We want to find the thickness of a film with (11-20) faces at which VMoN2 (P-6m2) has a density of states near the Fermi level of 0.527 states/eV per atom, allowing a tolerance of 0.010 states/eV per atom. The calculations use r2SCAN in the unnamed code. The calculations are restricted to the following settings: 4.2, 5.6, 7 and 8.4 Å.

At 8.4 Å, the starting point, the result is 0.415 states/eV per atom. With the first run at the extreme setting and its value too low, there is no room to move outward. The search proceeds with 5.6 Å and obtains 0.663 states/eV per atom. The values at 5.6 Å and 8.4 Å lie on opposite sides of the target, so 7 Å is chosen next. The result is 0.531 states/eV per atom. The result is close enough to the target of 0.527 states/eV per atom, and the search stops after three runs.